## Which strain along [0001] under uniaxial stress gives MoP (WC type) the mean nearest-neighbour distance we want

The question is at which strain along [0001] under uniaxial stress the mean nearest-neighbour distance of MoP (WC type) reaches 2.4751 Å, within 0.0007 Å. I answered it with PW91 calculations in SIESTA. At the moment the only settings I can compute are -0.8, 0, +0.8 and +1.6 %.

The first run, at 0 %, gives 2.4701 Å.

Right now the value is too low. Since stretching a crystal usually moves its atoms apart, I moved to +1.6 %. The value there is 2.4795 Å.

The linear estimate from the last two runs is about +0.85 %. I used +0.8 %, the closest setting, and got 2.4746 Å.

This one is within the tolerance. The search is finished.